I tried to identify which of 10 crystals with the wurtzite structure has a minimum direct gap matching 8.432 eV within 0.200 eV. For this I ran r2SCAN+D4 calculations in VASP 6.6.1, one candidate at a time. The atomic positions and cell shapes come from a relaxation that I had done before with PBEsol.

The candidates and their known mean atomic mass are given in the following table.

```
candidate  mean atomic mass (u)
CdTe                      120.0
MgO                        20.2
InAs                       94.9
BeO                        12.5
CdO                        64.2
AgCl                       71.7
CuCl                       49.5
AuCl                      116.2
ZnO                        40.7
GaN                        41.9
```

My choice was guided by a trend in earlier results for crystals with the wurtzite structure: those with a higher mean atomic mass mostly have a smaller minimum direct gap. For CdTe, the first candidate, I got a minimum direct gap of 1.342 eV. Because the result was too low, I looked for a lower mean atomic mass and chose BeO at 12.5 u. I got 8.507 eV. This crystal is the one I was looking for, so the search ended there.